**Finding a crystal with the wanted formation energy among crystals with the Heusler structure that contain cobalt**

Out of 11 crystals with the Heusler structure that contain cobalt, I wanted one whose formation energy came to -0.24 eV/atom within 0.02 eV/atom. I ran MACE-MPA-0 calculations in MACE 0.3.16, one candidate after another.

The table below lists the volume per atom of each candidate, taken from earlier calculations.

```
candidate  volume per atom (Å³)
FeCo2Si                  11.066
TiZn2Co                  13.432
GaFeCo2                  11.797
MnCo2Ge                  11.801
AlCo2Mo                  12.496
BeFeCo2                  10.352
AlCo2W                   12.527
CdCo2Hg                  15.630
BeCo2Ge                  10.279
MnCo2Pb                  14.496
ZnCo2As                  12.159
```

In earlier results for crystals with the Heusler structure that contain cobalt, the formation energy was mostly higher when the volume per atom was larger, which I used to pick the next candidate.

My first pick was MnCo2Pb, with a result of 0.25 eV/atom.

Too high, so I moved to a smaller volume per atom and tried FeCo2Si, whose volume per atom is 11.066 Å³. The result was -0.35 eV/atom.

A straight line through the last two results put the target at a volume per atom of about 11.695 Å³. Of the crystals left, GaFeCo2 came nearest (11.797 Å³), and it gave -0.23 eV/atom.

That matched the target of -0.24 eV/atom within the tolerance, which made this crystal the answer.